The aim here is to find, among 11 crystals that contain sulfur, one with a density of 6.5 g/cm³ to within 0.1 g/cm³. Each candidate is calculated in turn using optB88-vdW in CP2K. For guidance, the table below gives the known mean atomic mass of every candidate.

```
candidate,structure,mean atomic mass (u)
Hf3Se2S4,C2/m,91
Sn5Se7S3,P3m1,83
SnSeS,P2_1/m,77
NbMo3Se3S5,P3m1,65
GeSnSeS,Pm,76
WS3,P-42_1m,70
PtSn2Se3S3,Cm,85
RhSBr,Pmmn,72
Sn3Se5S,P3m1,87
ZnS,zinc blende,49
Hf2SeS3,P3m1,89
```

Earlier work on crystals that contain sulfur suggests a helpful rule for them: where the mean atomic mass is higher, the density is mostly higher as well. This guides the choice.

The first candidate is Hf2SeS3, with a density of 6.3 g/cm³.

Since the result is below the target, the next candidate should have a higher mean atomic mass. We pick Hf3Se2S4 (91 u), which gives 6.5 g/cm³.

So this crystal is the one sought, found in two runs.